Finding a crystal with a wanted volume per atom among crystals of two elements

Which of the 10 crystals of two elements reaches a volume per atom of 10.4 Å³, within 0.4 Å³? We answer this by calculating candidates one at a time with r2SCAN+rVV10 in the unnamed code.

The following table lists the mean atomic mass of each candidate, known before the search.

| candidate | mean atomic mass (u) |
|---|---|
| La2O3 (P-3m1) | 65.16 |
| NaF (rock salt) | 20.99 |
| CoCl2 (CdI2 type) | 43.28 |
| BaH2 (P-3m1) | 46.45 |
| TiAl3 (Pmm2) | 32.20 |
| V2O5 (P2_1/m) | 25.98 |
| Hf2S (P6_3/mmc) | 129.68 |
| Bi2Te3 (tetradymite) | 160.15 |
| Ti2O (CdI2 type) | 37.24 |
| AlN (wurtzite) | 20.49 |

Among crystals of two elements, a higher mean atomic mass has mostly gone together with a larger volume per atom in earlier results. That trend helps decide which candidate to try next.

Our first calculation was for NaF. Its volume per atom is 11.9 Å³.

The result is above the target, which points to a crystal with a lower mean atomic mass. Next is AlN (20.49 u), giving 10.4 Å³.

That matches the target of 10.4 Å³ within the tolerance, and the search ends after two runs.